Biaxial strain in the (001) plane as a means to set the in-plane stress of SrHg2Si2 (Imm2)

This section finds the biaxial strain in the (001) plane at which SrHg2Si2 (Imm2) has an in-plane stress of 1.11 GPa, within 0.20 GPa. The runs use PBE in VASP. Values can be obtained at -2.4, -1.2, +1.2 and +2.4 %, but not in between.

Starting at -2.4 %, the value is -2.41 GPa.

So far the value is too low. It is known that more stretching needs more tensile stress. The search therefore moves to +1.2 %, which gives 0.98 GPa. With this, the target is reached. Two runs were needed in total.